One candidate at a time, the minimum direct gap is calculated with PBEsol in GPAW until one of 9 crystals that contain oxygen gives 2.52 eV within 0.10 eV. Before these calculations, each structure was relaxed with HSE06. Candidates with their known mean atomic mass:

```
candidate  structure  mean atomic mass (u)
SiPbO4         F-43m                  49.9
ScVO4         I4_1/a                  26.6
InAsO3           R3m                  47.5
HfSiO4         F-43m                  45.1
GaAsO3           R3m                  38.5
BeO         P4_2/mnm                  12.5
GaBiSeO6        P312                  50.4
Ta2O5           Cmmm                  63.1
SiGeO4         F-43m                  27.5
```

Guide for the search: in crystals that contain oxygen, earlier results pair a higher mean atomic mass mostly with a smaller minimum direct gap.

Starting with HfSiO4, the minimum direct gap comes out as 5.10 eV.

The result is too high. The next candidate is Ta2O5, with a higher mean atomic mass of 63.1 u. It gives 2.53 eV.

This crystal is the one sought. Search complete.